The question for this entry: at which strain along [100] under uniaxial stress does the uniaxial stress of AlGaSbAs (Pmm2) reach −1.90 GPa, within 0.20 GPa? We answer it with PBE calculations in VASP 6.6.1. Runs are possible only at -2, -1, +1 and +2 %.

The first run, at −1 %, gives −0.92 GPa. Our last value was too high, and since more stretching needs more tensile stress, we know where to look next. The run at −2 % gives −1.88 GPa. That is close enough to −1.90 GPa to count, so the search ends after two runs.